We search for the strain along [100] under uniaxial stress that brings the transverse strain of SiO2 (Ima2) to 0.742 %. The tolerance is 0.100 %. All runs use PBEsol in VASP 6.6.1. We can run at -2.4, -1.2, +1.2 and +2.4 %. No other settings are possible.

The search begins with a run at +1.2 %, which gives −0.609 %. The current value is too low. The next setting follows from physics, because a crystal that is stretched in one direction usually shrinks across it. We choose −2.4 %. It yields 1.051 %.

Drawing a straight line through the last two results gives about −1.7 %. The nearest setting we can use is −1.2 %. There the value is 0.565 %. The target of 0.742 % lies between the results for −2.4 % and −1.2 %. Neither result is within the tolerance. The closer one is −1.2 %, with 0.565 %. A straight line between the two results reaches the target at about −1.6 %.